Objective: a mean nearest-neighbour distance of 2.7080 Å ± 0.0007 Å for AlAgTe2 (I-42d), reached by adjusting the biaxial strain in the (001) plane. Method: PBE, run in VASP 6.6.1. Only -0.8, 0, +0.8 and +1.6 % are available as settings for the runs.

At 0 %, the first calculation yields 2.6985 Å.

Status: the value is too low. It is known that stretching a crystal usually moves its atoms apart. Setting +1.6 % lies on the side this indicates, and its result is 2.7079 Å.

This agrees with the target within tolerance, which ends the search.